From 10 crystals that contain indium, a crystal with a band gap of 1.625 eV, within 0.100 eV, is to be found. Candidates are calculated singly with mBJ in VASP 6.6.1. All structures had been relaxed with r2SCAN before the values were calculated. The mean atomic mass, already known for each candidate, is listed below.

```
candidate,mean atomic mass (u)
Ga2In3Sb5 (Cm),109
Sc2In2BN5 (R3m),40
AgInTe2 (I-42d),119
Al3Ga3In2N8 (Pm),39
Al3GaIn2Sb6 (Cm),93
InBO3 (R-3c),35
ZrIn2SnO6 (R32),54
AlInO3 (R-3),38
YIn3N4 (P2_1/m),61
Y3In4N7 (C2/m),59
```

Earlier results for crystals that contain indium show that those with a higher mean atomic mass mostly have a smaller band gap. This is used to guide the choice of candidates.

1. First, ZrIn2SnO6 is calculated. Its band gap is 1.861 eV.
2. Since the value is too high, YIn3N4 is calculated next for its higher mean atomic mass of 61 u. The result is 1.603 eV.

The crystal sought is thus identified after two runs.